Goal: find which of 13 crystals that contain oxygen has an elastic constant C11 of 250.5 GPa, within 10.0 GPa. We calculate the elastic constant C11 one candidate at a time with PBEsol in CP2K.

Earlier calculations supply the volume per atom of the candidates. They appear in the following table.

```json
[
  {"candidate": "SrMoO3 (cubic perovskite)", "volume per atom (Å³)": 12.6},
  {"candidate": "ScAgO2 (R-3m)", "volume per atom (Å³)": 13.6},
  {"candidate": "SrSiO3 (cubic perovskite)", "volume per atom (Å³)": 10.0},
  {"candidate": "Cu2O (Pn-3m)", "volume per atom (Å³)": 12.9},
  {"candidate": "LaClO (P4/nmm)", "volume per atom (Å³)": 19.2},
  {"candidate": "SnSiO4 (F-43m)", "volume per atom (Å³)": 22.7},
  {"candidate": "BaTaAsO2 (P4/mmm)", "volume per atom (Å³)": 17.9},
  {"candidate": "MgAlInO4 (R3m)", "volume per atom (Å³)": 11.4},
  {"candidate": "CdO (zinc blende)", "volume per atom (Å³)": 16.4},
  {"candidate": "Ca3SnO (Pm-3m)", "volume per atom (Å³)": 22.4},
  {"candidate": "Ba3GaO (Pm-3m)", "volume per atom (Å³)": 32.0},
  {"candidate": "Al3GaO6 (R-3)", "volume per atom (Å³)": 9.6},
  {"candidate": "Bi2TeO2 (I4/mmm)", "volume per atom (Å³)": 20.7}
]
```

Earlier results for crystals that contain oxygen show that those with a larger volume per atom mostly have a lower elastic constant C11. This guides the choice of candidates.

We begin the search at Cu2O, which yields 134.8 GPa. The result lies below the target. Next is Al3GaO6, whose volume per atom is smaller (9.6 Å³), and it yields 407.4 GPa. A straight line through the last two results puts the target at a volume per atom of about 11.5 Å³. Of the candidates left, MgAlInO4 comes nearest (11.4 Å³) and gives 245.5 GPa. This crystal fits 250.5 GPa, so the search closes after three runs.